I want to find the number of layers at which BN (R3m) has a minimum direct gap of 4.0 eV, within 0.1 eV. For this, I run LDA (VWN) calculations in FLEUR. The crystal structures were relaxed beforehand with rev-vdW-DF2. My calculations are restricted to the settings 1, 2, 3 and 5 layers, so I cannot evaluate any value in between.

My first calculation is at 1 layer, with a result of 4.5 eV.

Because the starting setting was already at the edge of the range and its result was too high, the search can only move in one direction. I take 3 layers and obtain 4.2 eV.

The last change was correct in direction but insufficient. The run at 5 layers gives 3.9 eV.

This is within the tolerance, so I stop here.